Here the in-plane stress of AlRu (CsCl type) should come out at -11.209 GPa, within 1.000 GPa. The unknown is the biaxial strain in the (001) plane. We search for it with PBE runs in ABINIT. We can only run the calculations at -3, -1.5, +1.5 and +3 %.

The first run is at +1.5 %. It gives 4.765 GPa. So far the value is too high. Since more stretching needs more tensile stress, the search moves to -3 %. The result is -10.681 GPa. That lies within the tolerance. The search is complete after two runs.